Our question concerns Al3Cu (C2/m): for which share of Al replaced by Ga is its distance to the site's neighbours equal to 2.7819 Å, within a tolerance of 0.0001 Å? We answer it by calculation, using the unnamed code with r2SCAN. Only the settings 0, 2.08, 3.33 and 5.56 % are available for the calculations.

To begin with, we try 0 %, and the result is 2.7646 Å. With the first run at an end of the range and its result too low, the remaining candidates lie on one side. 2.08 % is run next and gives 2.7816 Å. The direction was correct, but the target has not yet been reached. Continuing to 3.33 %, we obtain 2.7819 Å. The result meets the target of 2.7819 Å within the tolerance, and no further runs are needed.